This search finds the number of layers for which the minimum direct gap of HfS2 (CdI2 type) equals 2.020 eV within 0.010 eV. Calculations: PBE+D3(BJ), VASP. The available settings are 1, 2, 3 and 5 layers. No other settings can be run.

At 3 layers, the first run gives 1.923 eV.

That is too low. We need a second point to see the trend and choose 5 layers. The result is 1.845 eV.

The value moved the wrong way, so we try 2 layers on the other side. The result is 2.017 eV.

This lies within the tolerance of the target. The search took three runs.